Matching a target volume per atom in Y2Sc4AlN7 (Imm2) by varying the strain along [100] under uniaxial stress

Which strain along [100] under uniaxial stress gives Y2Sc4AlN7 (Imm2) a volume per atom of 12.37 Å³, within 0.01 Å³? To find out, we ran PBE calculations in VASP at several settings. The calculations are restricted to the following settings: 0, +1, +2 and +3 %.

A first calculation at +2 % gives a value of 12.29 Å³. With the value too low, the choice of the next setting follows from the fact that stretching a crystal usually gives it more volume. Accordingly, +3 % is tried next, and it yields 12.37 Å³. This lies within the tolerance, which completes the search.